**Tuning the lattice parameter b of SiGeP2 (single layer) by share of Ge replaced by Sn**

Target: a lattice parameter b of 10.77 Å for SiGeP2 (single layer), within 0.03 Å. Calculations with PET-MAD-S 1.6+D3(BJ) in UPET search over share of Ge replaced by Sn. Runs can be made at 0, 33.3, 66.7, 83.3 and 100 % and at no other settings.

A first calculation at 83.3 % yields 11.04 Å.

That is too high, and one run does not show which way to go. A second run at 100 % gives 11.09 Å.

That step went the wrong way. Crossing to the other side, at 66.7 %, gives 11.01 Å.

The step helped but fell short. A run further on, at 0 %, yields 10.54 Å.

On a straight line through the last two points, the target lies at about 33 %. A run at the nearest setting, 33.3 %, gives 10.77 Å.

The result lies within tolerance, and the search is complete after five runs.

Every run described, listed in order:

\begin{tabular}{lr}
\hline
share replaced (\%) & b (Å) \\
\hline
83.3 & 11.04 \\
100 & 11.09 \\
66.7 & 11.01 \\
0 & 10.54 \\
33.3 & 10.77 \\
\hline
\end{tabular}